Finding the biaxial strain in the (001) plane that gives B4PN3 (Cm) a target density

The question is at which biaxial strain in the (001) plane the density of B4PN3 (Cm) reaches 3.308 g/cm³, within 0.007 g/cm³. I answered it with PET-OMat-S calculations in UPET 0.3.1. For this I'm restricted to runs at -1.5, -0.75, 0, +0.75 and +1.5 %.

At 0 % the first calculation gives 3.276 g/cm³.

At this point the value is too low. Since stretching a crystal usually lowers its density, I moved to -0.75 %, which gave 3.311 g/cm³.

Since this is within the tolerance, I ended the search here.